Using r2SCAN in VASP 6.6.1, we look for the biaxial strain in the (111) plane that brings the volume per atom of CdTe (rock salt) to 28.39 Å³, within 0.04 Å³. The runs can only be made at the following settings: -1.5, -0.75, 0, +0.75 and +1.5 %.

The search begins with a run at 0 %, which gives 28.15 Å³.

At this point the value is too low. It is known that stretching a crystal usually gives it more volume, so the search moves to +1.5 %. The result there is 28.57 Å³.

Following a straight line through the last two points, the target should lie near +0.86 %. So the next run is at +0.75 %, the closest setting, and gives 28.37 Å³.

This meets the tolerance, and the search finishes.